### Searching crystals of four elements for a target shear modulus

The task is to find, among 13 crystals of four elements, one with a shear modulus of 32.4 GPa (within 1.0 GPa). Candidates are calculated one by one using LDA in CP2K. For reference, the table below gives the volume per atom of the candidates, taken from earlier calculations.

| candidate | structure | volume per atom (Å³) |
|---|---|---|
| Al2InP2N | I-4m2 | 17.3 |
| Al2GaInSb4 | Pm | 29.5 |
| GeAs2Te3S | R3m | 24.5 |
| Sn2TeSeS2 | P3m1 | 24.5 |
| Zn2Sn2TeSe3 | P4/mmm | 22.9 |
| AlIn2AsP2 | P3m1 | 24.0 |
| Zn5TeSe2S2 | I-4m2 | 21.5 |
| GaInTeSe | P3m1 | 28.7 |
| ZnSnTeSe | P4/mmm | 24.1 |
| GaTlGe2Te2 | R3m | 28.6 |
| CdHgSeS | R3m | 26.1 |
| In4TeSeS2 | P3m1 | 28.1 |
| AlGa2SbP2 | Imm2 | 22.3 |

For crystals of four elements, the volume per atom and the shear modulus have mostly moved in opposite directions in earlier results. So we pick candidates with that in mind.

1. First up is In4TeSeS2, with a shear modulus of 15.9 GPa.
2. The result is too low. We move to Zn2Sn2TeSe3, whose volume per atom is smaller at 22.9 Å³, and get 31.8 GPa.

That matches 32.4 GPa within the tolerance, so this is our crystal.